For Fe4CoPt5 (P4/mmm), the strain along [100] under uniaxial stress was sought at which the calculated volume per atom equals 13.229 Å³ within 0.008 Å³. All runs used PBEsol in the unnamed plane-wave code. At -2.25, -1.5, -0.75 and 0 %, and at no other setting, runs could be performed.

The first run, at 0 %, gives 13.332 Å³. So far the result is too high, and stretching a crystal usually gives it more volume. The search therefore moves to -1.5 %, where the value is 13.229 Å³. With this value inside the tolerance, the search is complete.